The task is to identify, from 13 crystals that contain palladium, a crystal whose density equals 17.221 g/cm³ within 0.400 g/cm³. I proceed candidate by candidate, calculating the density with MS2 in VASP. The following table shows the mean atomic mass for each candidate, known in advance.

```
candidate    structure  mean atomic mass (u)
SrGa2Pd2        I4/mmm                    88
FePd            P4/mmm                    81
InPd6Sn          Fm-3m                   109
MgPd         CsCl type                    65
TlPd3           I4/mmm                   131
Pd2SiGe           P4mm                    78
PdPt            P4/mmm                   151
SrPd2As2        I4/mmm                    90
PdTe2        CdI2 type                   121
ZnPd            P4/mmm                    86
Pd2Pt2Si3Ge         Pm                    95
PdPt              R-3m                   151
MnPd            P4/mmm                    81
```

In earlier results for crystals that contain palladium, the mean atomic mass and the density have mostly risen together, a higher mean atomic mass going with a higher density. I follow this trend in picking the next candidate. For FePd, the first candidate, I obtain 10.083 g/cm³. The result is below the target. Moving to a higher mean atomic mass, I took TlPd3, at 131 u, which gives 13.443 g/cm³. As the value is too low, I went on to PdPt (P4/mmm), whose mean atomic mass of 151 u is higher. The calculation gives 17.060 g/cm³. With this, I have found the crystal sought. The search took three runs.